Search for a given band gap among crystals of three elements

The question addressed here is which of 10 crystals of three elements has a band gap of 4.4 eV, within 0.2 eV. The band gap is calculated for one candidate at a time with GLLB-SC in GPAW. Prior to these calculations, the structures were relaxed with PBE. Each candidate's mean atomic mass has been determined previously and is shown below.

```
candidate  structure  mean atomic mass (u)
ZrTiS4        P2_1/m                    45
YAlO3           R-3c                    33
Si2GeO6         C222                    25
Mg3Cd5Te8       Amm2                   103
MgZn5O6        P-4m2                    37
CaTiO3          Amm2                    27
YGa3N4            Pc                    44
Si2TeS3           C2                    47
Ge3Sn3N8         P-6                    49
Zr3Si3N8          Pm                    34
```

Prior results for crystals of three elements suggest that the band gap is mostly smaller where the mean atomic mass is higher, and the search makes use of this relation.

1. Starting with Si2GeO6, the calculated band gap amounts to 7.8 eV.
2. Because this value is above the target, the next calculation concerns Ge3Sn3N8, whose mean atomic mass is higher, at 49 u. It returns 1.7 eV.
3. A linear estimate from the last two results puts the target near a mean atomic mass of 38 u. Of the candidates still available, MgZn5O6, at 37 u, is closest, and its calculation yields 2.6 eV.
4. Because this value is below the target, the next calculation concerns CaTiO3, whose mean atomic mass is lower, at 27 u. It returns 4.4 eV.

This crystal thus satisfies the condition of the search, which ends here.